For AlGa2SbAs2 (P3m1), we seek the share of Ga replaced by Zn that brings the lattice parameter a to 4.070 Å, allowing a deviation of 0.003 Å. The values come from unnamed-code calculations with r2SCAN. Calculations are available at 0, 5.56, 12.5 and 25 % and at no other settings.

Starting at 0 % gives a value of 4.121 Å.

The first run was placed at one end of the range of settings, and its result came out too high. Only settings on one side are left to try, so the search moves to 12.5 %, which gives 4.091 Å.

Fitting a straight line to the last two runs gives an estimate of about 21.2 % for the target. With 25 % as the nearest available setting, the result is 4.068 Å.

With this result inside the tolerance, the search stops here, having taken three runs.